## Finding the right strain along [100] under uniaxial stress for a target band gap of CsPbBrCl2 (P4/mmm)

The question here: at what strain along [100] under uniaxial stress does the band gap of CsPbBrCl2 (P4/mmm) reach 1.334 eV, within 0.010 eV? We answer it with PBEsol calculations in VASP 6.6.1. Only the settings -3, -2, -1 and 0 % can actually be computed here.

Our first calculation is at 0 %, and it gives 1.525 eV. We started at the edge of the range and landed too high. From here the search can only go one way, so we try -1 %. This gives 1.466 eV. Going by a straight line through the two latest runs, the target sits at about -3.2 %. We run at -3 % and obtain 1.331 eV. That is within the tolerance, so the search ends here after three runs.